Suppose we need a crystal with a band gap of 3.6 eV, within 0.3 eV, from a set of 10 crystals of two elements. Calculations with evGW0@r2SCAN in VASP are done for one candidate after another. All structures were first relaxed with r2SCAN and then used as they were. We already know the mean atomic mass of every candidate, as the table below shows.

```
candidate    structure  mean atomic mass (u)
BeSe       zinc blende                    44
AuP2            P2_1/c                    86
AgP2            P2_1/c                    57
AlN           wurtzite                    20
Al2O3             Cmcm                    20
Al2O3           Cmc2_1                    20
CdSe       zinc blende                    96
Si4Sn             C2/m                    46
ZnS                R3m                    49
In2O3             C2/m                    56
```

Earlier results for crystals of two elements show that those with a higher mean atomic mass mostly have a smaller band gap. This guides the choice of the next candidate.

For Si4Sn, the first candidate, the result is 0.7 eV. This is too low, so we turn to a crystal with a lower mean atomic mass: AlN, with 20 u. It gives 6.2 eV. Since the result is too high, we move to BeSe, whose mean atomic mass of 44 u is higher. Its result is 3.9 eV. This crystal is the one we were looking for, found after three runs.